The question is which share of S replaced by Te brings the lattice parameter c of Mg2HgSeS2 (P3m1) to 10.6068 Å within 0.0400 Å. It is answered by runs with MACE-MPA-0 in MACE. The available settings are limited to 0, 12.5, 50, 87.5 and 100 %.

The first run, at 0 %, gives 10.2851 Å. The first run used a setting at one end of the range. Its value was too low. Only settings on one side remain. The next run uses 50 %. It gives 10.6153 Å. This matches the target of 10.6068 Å within the tolerance. The search stops here.